Calculations with r2SCAN in the unnamed plane-wave code are used to locate the strain along [0001] under uniaxial stress at which the Fermi velocity of MoSiC2 (P3m1) reaches 3.81 ×10⁵ m/s to within 0.02 ×10⁵ m/s. Runs are limited to -1.5, 0, +1.5 and +3 %, and no intermediate settings are available.

Starting at 0 %, we obtain 3.63 ×10⁵ m/s. As the result is too low and the direction of change is not yet known, a second calculation follows at +3 %. It yields 3.90 ×10⁵ m/s.

From the last two runs, a linear estimate puts the target at roughly +2.0 %. The run at +1.5 %, the nearest available setting, gives 3.80 ×10⁵ m/s. The result is within the tolerance of the target value, so no further runs are needed.